The task is to pick, from 15 crystals that contain calcium, a crystal whose formation energy is −2.938 eV/atom, give or take 0.100 eV/atom. Each candidate is calculated in turn with PBEsol, using SIESTA 5.4.2.

The following table gives one value per candidate: its volume per atom, as found in earlier calculations.

```
candidate,volume per atom (Å³)
Ca2SnPBr3 (P4/mmm),28.443
CaF2 (fluorite),13.346
SrCa (Pmma),43.995
Ca3Hf3Pb2C2 (P-4m2),20.586
SrCaO2 (P4/nmm),15.349
CaAg3 (I4/mmm),19.616
CaTiN2 (I-42d),14.000
CaLiBi (half-Heusler),30.634
Ba2CaZr2HfO9 (Amm2),14.291
Ca2HfO4 (I4/mmm),13.958
CaRh2Si2 (I4/mmm),16.427
CaLiHfNbO6 (F-43m),12.820
Ca3La3Pb2 (R-3m),31.726
CaZn2SbAs (P3m1),22.703
SrCaCo8Sn4 (I422),16.808
```

Earlier calculations on crystals that contain calcium show a trend that guides our choice: crystals of this kind with a larger volume per atom mostly have a higher formation energy.

Our first choice is Ca3Hf3Pb2C2, and the calculation gives −0.322 eV/atom.

To bring the value down, a crystal with a smaller volume per atom is needed. CaLiHfNbO6, with a volume per atom of 12.820 Å³, gives −3.004 eV/atom.

Because this result is within the tolerance, this crystal is the one we were looking for.